We search 11 crystals of four elements for an effective electron mass of 1.6 mₑ within 0.1 mₑ, calculating each candidate separately with optB88-vdW in VASP 6.6.1.

Earlier calculations give the minimum direct gap of each candidate, listed below.

\begin{tabular}{lr}
\hline
candidate & minimum direct gap (eV) \\
\hline
Al4SeC2S (I-4) & 1.6 \\
K3NaTe2O8 (P-3m1) & 2.4 \\
GeBi3SbS7 (P3m1) & 0.6 \\
NaLiNb2O6 (R3) & 3.1 \\
InBAsN (Amm2) & 0.7 \\
In4SeC2S (I-4) & 0.3 \\
Cs2SnPbCl6 (P4/mmm) & 1.3 \\
Ba2ZrTiO6 (P4/mmm) & 2.0 \\
ScZnAsSe (R3m) & 1.6 \\
GeBi3SbTe7 (P3m1) & 0.4 \\
KLiNb2O6 (R3) & 2.8 \\
\hline
\end{tabular}

The search draws on a trend from earlier results: crystals of four elements with a larger minimum direct gap mostly have a larger effective electron mass.

Cs2SnPbCl6 comes first and gives an effective electron mass of 0.2 mₑ. Since the value is too low, we move to a larger minimum direct gap and calculate NaLiNb2O6 (3.1 eV), which yields 1.6 mₑ. The result falls within the tolerance of the target, so this crystal is the one sought, found after two runs.